The band gap of 12 crystals of space group R3m is not yet known. One with 1.83 eV, within 0.07 eV, is wanted. They are calculated one at a time with WC in Quantum ESPRESSO 7.5. The geometries come from an earlier relaxation with PBEsol.

The mean atomic mass of each candidate is already known:

| candidate | mean atomic mass (u) |
|---|---|
| HfNb4C2N3 | 61.6 |
| ZrSiC2 | 35.8 |
| MgRh4O8 | 43.4 |
| Zn3Hg2SeS4 | 80.5 |
| TaWCN | 97.7 |
| GaBP2 | 35.6 |
| Y2Sc2GaN5 | 40.7 |
| MgScGaO4 | 29.0 |
| Y2Sc2InN5 | 45.3 |
| Ge2SiN4 | 32.8 |
| Mg3Hg2SeS4 | 68.1 |
| BaHfO2 | 87.0 |

For crystals of space group R3m, earlier results link mean atomic mass and band gap. A higher mean atomic mass usually comes with a smaller band gap. The next candidate is chosen on this basis.

GaBP2 goes first and gives 0.28 eV.

This is below the target. A candidate with a lower mean atomic mass is needed, and MgScGaO4 (29.0 u) is chosen. It gives 3.20 eV.

Joining the last two results with a straight line gives a target mean atomic mass of about 32.1 u. Next is Ge2SiN4, the closest left at 32.8 u. It gives 1.87 eV.

This crystal matches the target. The search ends after three runs.